## Finding a crystal with a target Debye temperature among crystals of space group P1

Here we search among 11 crystals of space group P1 for a crystal with a Debye temperature of 395.8 K, give or take 20.0 K. Each candidate is calculated separately with PET-OMat-S in UPET 0.3.1.

For each candidate we also know the volume per atom from previous calculations. These values are collected in the following table.

| candidate | volume per atom (Å³) |
|---|---|
| YSc2InN4 | 12.739 |
| MgZn3Si2Ge2N8 | 11.213 |
| Sr4Ca2Li3Pt3 | 31.232 |
| GeSn2TeSe3 | 28.410 |
| Al3Ga3AsP5 | 21.304 |
| TaNb2W3 | 17.125 |
| HfTiV2O8 | 11.076 |
| Zn3CdHg2S6 | 23.209 |
| Zn2HgSe3 | 23.361 |
| Zn4Hg5Te6S3 | 30.151 |
| ZnCdSn2As2P2 | 26.235 |

A helpful pattern comes from earlier results for crystals of space group P1: when the volume per atom is larger, the Debye temperature is mostly lower. We use this to decide where to look. A first calculation for Zn3CdHg2S6 gives 241.0 K. This is too low, so we next try a crystal with a smaller volume per atom: TaNb2W3, whose volume per atom is 17.125 Å³. It gives 276.1 K. The result is too low. Following our rule, we turn to MgZn3Si2Ge2N8, which has a smaller volume per atom of 11.213 Å³, and obtain 670.1 K. This is too high, so we next try a crystal with a larger volume per atom: YSc2InN4, whose volume per atom is 12.739 Å³. It gives 622.6 K. This is where the search finishes, and it finishes without finding the crystal we wanted. From what we have learned so far, and following the rule behind the search, its volume per atom ought to fall between 12.739 Å³ and 17.125 Å³. None of the remaining candidates has a volume per atom in that interval, so no further runs are needed. For reference, the best result came from TaNb2W3, at 276.1 K.